### Selection from crystals of four elements by minimum direct gap

The aim is to find, among 11 crystals of four elements, one with a minimum direct gap of 1.40 eV, within 0.20 eV. Candidates are calculated one by one with HSE06@PBE in GPAW. Structure relaxation was done separately, with r2SCAN, before these calculations.

Each candidate's mean atomic mass is available in advance, as listed here.

| candidate | mean atomic mass (u) |
|---|---|
| SrCaZr2O6 (I-42m) | 41 |
| MgCdW2O8 (P2) | 53 |
| Li2TaNbO6 (R3) | 38 |
| Mg3Zn2Pb3S8 (C2/m) | 68 |
| ZnCd6Te6Se (Cm) | 113 |
| LaLu2YO6 (Pm) | 67 |
| AlGaInP3 (P3m1) | 51 |
| LaLuAl2O6 (P4/mmm) | 46 |
| RbYBr2Cl2 (R3m) | 68 |
| K2TeOF4 (Cmcm) | 37 |
| Cs4ZnHgCl8 (Pm) | 77 |

Trend from earlier results, limited to crystals of four elements: higher mean atomic mass, mostly smaller minimum direct gap. Candidates are picked accordingly.

First calculated: Mg3Zn2Pb3S8, at 2.05 eV. Since the value is above the target, a candidate with a higher mean atomic mass follows: Cs4ZnHgCl8, at 77 u. Result: 4.46 eV. Against expectation, Cs4ZnHgCl8 moved the result away from the target. The mean atomic mass is a rough guide only. Since the value is above the target, a candidate with a higher mean atomic mass follows: ZnCd6Te6Se, at 113 u. Result: 1.33 eV. This is the crystal that was looked for, after three runs.